We are looking for a crystal among 13 crystals of space group I4_1/a whose band gap is 7.85 eV, give or take 0.20 eV. Each candidate is calculated separately with PBEsol in VASP.

We start from the formation energy of each candidate, which earlier calculations provide. The table shows the values.

| candidate | formation energy (eV/atom) |
|---|---|
| YTaO4 | -3.35 |
| RbTcO4 | -1.81 |
| Li4PH | -0.53 |
| YNbO4 | -3.30 |
| LuNbO4 | -3.24 |
| LiYF4 | -3.80 |
| ZnAg2O4 | -0.44 |
| CaSeO4 | -1.74 |
| LaNbS4 | -1.33 |
| ScVO4 | -2.95 |
| BaWSe4 | -0.75 |
| Mn2ZnO4 | -1.63 |
| KTcS4 | -0.43 |

Within crystals of space group I4_1/a, earlier results link the two properties. Crystals with a higher formation energy mostly have a smaller band gap, and we pick the next candidate with this in mind.

The search begins with BaWSe4. Its band gap is 0.86 eV.

Since the result is too low, the next candidate should have a lower formation energy. We take YTaO4 (-3.35 eV/atom) and get 4.30 eV.

The value is below the target, so we go to a lower formation energy. LiYF4, with -3.80 eV/atom, gives 7.99 eV.

With this result, the crystal we were after has been found.